This study addressed the strain along [11-20] under uniaxial stress required for a minimum direct gap of 3.299 eV in AlGa3O6 (R3), within 0.020 eV. The minimum direct gap was calculated with PBEsol using VASP. Only the settings 0, +1.2, +2.4 and +3.6 % were available for the calculations.

A first calculation was performed at 0 % and yielded 3.481 eV.
With the first result too high at an end of the available range, all remaining candidates lay on a single side. +1.2 % was tried next and gave 3.399 eV.
Drawing a straight line through the last two points gave an estimate of about +2.7 %. The nearest available setting was +2.4 %, which gave 3.293 eV.
With this value within the tolerance, the search ended.